We want the in-plane stress of AlBN2 (R3m) at −5.826 GPa, within 1.000 GPa. Calculations with r2SCAN in VASP 6.6.1 tell us which biaxial strain in the (0001) plane achieves this. Here the calculation accepts only a few settings, namely -2, -1, +1 and +2 %.

A first calculation at +2 % gives 11.010 GPa. The last value is too high, and more stretching needs more tensile stress. So we step to −1 %, where the calculation returns −6.382 GPa. This result meets the target within the tolerance, and the search ends. Between the runs, an interpolation places exactly −5.826 GPa at about −0.90 %.